Task: among 17 films that contain tellurium, find one with an electron affinity of 3.90 eV to within 0.07 eV. Candidates are calculated one after another with LDA in SIESTA. The structures used here were relaxed with PBEsol first. The table below gives the band gap of each candidate, taken from earlier calculations.

| candidate | crystal structure | film | band gap (eV) |
|---|---|---|---|
| Hg4TeSeS2(010) | Cm | 8.6 Å | 0.9 |
| Ge2TeS(010) | Cm | 6.0 Å | 0.6 |
| AlInTeC(11-20) | R3m | 7.7 Å | 1.0 |
| MgTe(11-20) | wurtzite | 6.8 Å | 2.7 |
| GeSnTe2(110) | P4/mmm | 6.1 Å | 0.3 |
| TeSe5(100) | C2 | 10.5 Å | 0.7 |
| GaTlTe2(101) | I4/mcm | 7.9 Å | 0.8 |
| PtTeS(11-20) | P3m1 | 3.8 Å | 0.7 |
| PdPtTe4(010) | P2_1/c | 6.8 Å | 0.2 |
| Cd2TeSe(11-20) | P3m1 | 6.7 Å | 1.8 |
| Zn4CdTe5(11-20) | R3m | 4.3 Å | 2.5 |
| GeSnTeSe(11-20) | R3m | 6.3 Å | 0.4 |
| YAgTe2(100) | P-42_1m | 13.8 Å | 0.8 |
| Pb5Te2S3(11-20) | R-3m | 8.6 Å | 1.0 |
| MgZn2Te3(100) | – | 11 Å, Te at the surface | 2.1 |
| Sb4Te5Se(010) | Cm | 8.5 Å | 0.7 |
| Na2CdSnTe4(100) | I-42m | 4.1 Å | 1.2 |

Among films that contain tellurium, a larger band gap mostly goes with a smaller electron affinity in earlier results. We use that to guide the choice. First candidate: GaTlTe2(101), with an electron affinity of 4.09 eV. Too high, so we chose AlInTeC(11-20), with a larger band gap of 1.0 eV. It gives 3.94 eV. That settles it: this is the crystal we were looking for.